Screening crystals that contain potassium for a given density

This search runs through 10 crystals that contain potassium one at a time, calculating the density with PBE in Quantum ESPRESSO, until one gives 3.8 g/cm³ within 0.1 g/cm³.

The mean atomic mass of every candidate is already known and is listed below.

```
candidate	structure	mean atomic mass (u)
KRuO4	I4_1/a	34
K2Al2SO3	R-3m	27
KInPd	half-Heusler	87
KMnF3	cubic perovskite	30
KHgSb	P6_3/mmc	120
K2Hg3Ge2S8	C2	72
KPb2	cubic Laves	151
KLaHf2O6	Amm2	63
KNaPbPN	Pmm2	63
KIO3	P1	43
```

Earlier results for crystals that contain potassium show that those with a higher mean atomic mass mostly have a higher density. This guides the choice of candidates. For KMnF3, the first candidate, the density is 3.3 g/cm³. Too low. A crystal with a higher mean atomic mass is chosen, KIO3 (43 u), and gives 3.8 g/cm³. With this result inside the tolerance, the crystal is identified and the search is complete after two runs.